Which of 11 crystals of space group Amm2 has a bulk modulus of 75.2 GPa, within 3.0 GPa, is determined by calculating the bulk modulus for one candidate at a time with MACE-MPA-0+D3(BJ) in MACE. For each candidate, the mean nearest-neighbour distance has been obtained in earlier calculations. The values are as follows.

```
candidate	mean nearest-neighbour distance (Å)
Hf3Ge3N4O6	1.9535
Mg2ZnCdO4	1.9909
In4AsP3	2.5710
Ga4AsP3	2.3688
MgSn3O4	2.1070
KScZr2O6	2.1056
Al4AsP3	2.3667
Ba3HfTi2O9	2.1104
GaIn3P4	2.4688
MgZn2CdO4	2.0003
CsScHf2O6	2.1137
```

Earlier results for crystals of space group Amm2 show that those with a larger mean nearest-neighbour distance mostly have a lower bulk modulus. For crystals of space group Amm2, this is used to guide the choice.

A value of 135.7 GPa is calculated for the first candidate, CsScHf2O6.

As the last value lies above the target, GaIn3P4, with a larger mean nearest-neighbour distance of 2.4688 Å, follows. It yields 74.1 GPa.

The crystal sought is thereby found, and no further candidates are examined.